Finding a crystal with a chosen band gap among crystals that contain bromine

Among 8 crystals that contain bromine, one with a band gap of 2.698 eV is wanted, to within 0.060 eV. The band gap is obtained for each candidate in turn with LDA, using ABINIT. All crystal structures were relaxed beforehand with r2SCAN+D3(BJ).

Each candidate is listed below together with its mean atomic mass, which is already known.

```
candidate         mean atomic mass (u)
ZrBr4 (P2/c)                      82.2
SrPbBr4 (P4/nmm)                 102.4
HgBr (I4/mmm)                    140.2
HBr (Cmc2_1)                      40.5
SiBr4 (P2_1/c)                    69.5
HfBr4 (P2/c)                      99.6
PBr3 (P6_3)                       67.7
ZrHfBr8 (P2)                      90.9
```

The choice is guided by earlier results for crystals that contain bromine: within that group, those with a higher mean atomic mass mostly show a smaller band gap. The first candidate is SiBr4, with a band gap of 3.806 eV. Since the result exceeds the target, SrPbBr4 is chosen next for its higher mean atomic mass of 102.4 u. Its value is 2.381 eV. On a straight line through the two latest results, the target corresponds to a mean atomic mass of about 95.1 u. Among the remaining candidates ZrHfBr8 is nearest, with 90.9 u. Its value is 2.696 eV. This is the crystal sought, as its value is close enough to 2.698 eV.